# Adjustment of share of Cd replaced by Zn to reach a prescribed longitudinal speed of sound for CdTe (zinc blende)

At which share of Cd replaced by Zn does the longitudinal speed of sound of CdTe (zinc blende) come to 3.364 km/s, within 0.030 km/s? This is answered by PBEsol calculations carried out in VASP. Results can be obtained at 0, 25, 50, 75 and 100 % and at no intermediate or additional settings.

The first run, at 0 %, gives 3.209 km/s. The opening run at the outermost setting gave too low a value. The search was accordingly continued on the only side left, with 50 %, for which 3.466 km/s was obtained. The linear estimate based on the last two runs is 30 %. Taking the nearest available setting, 25 %, yields 3.348 km/s. This result lies within the tolerance of the target value, so no further runs were made.